Selection by mean nearest-neighbour distance from crystals of three elements

Which of 11 crystals of three elements has a mean nearest-neighbour distance of 2.4670 Å, within 0.0300 Å? Mean nearest-neighbour distance is calculated for one candidate at a time with LDA in VASP. The following table lists the known mean atomic mass of each candidate.

| candidate | structure | mean atomic mass (u) |
|---|---|---|
| Lu2ScNb | Pmm2 | 121.95 |
| LiCdCl3 | cubic perovskite | 45.14 |
| Hf3TiO8 | Amm2 | 59.28 |
| Zr2CN | P4/mmm | 52.12 |
| NaLaO2 | R-3m | 48.47 |
| CuPN2 | I-42d | 30.63 |
| Lu2SiGe | Pmn2_1 | 112.66 |
| Al2SbAs | Pmn2_1 | 62.66 |
| Hg4PbSe5 | Imm2 | 140.44 |
| SiGePb2 | R3m | 128.78 |
| Ag2PdSn | Pmmn | 110.22 |

For crystals of three elements, earlier results indicate that the mean nearest-neighbour distance is mostly larger where the mean atomic mass is higher. Candidates are selected accordingly. Candidate 1: Lu2ScNb, result 3.0917 Å. Too high. Next candidate with a lower mean atomic mass: Hf3TiO8 (59.28 u), result 1.9922 Å. The result falls short of the target. The next choice, Ag2PdSn, has a higher mean atomic mass of 110.22 u and gives 2.7681 Å. The value is too high. Al2SbAs, whose mean atomic mass is lower at 62.66 u, is calculated next and gives 2.4944 Å. The crystal sought has been found, after four runs.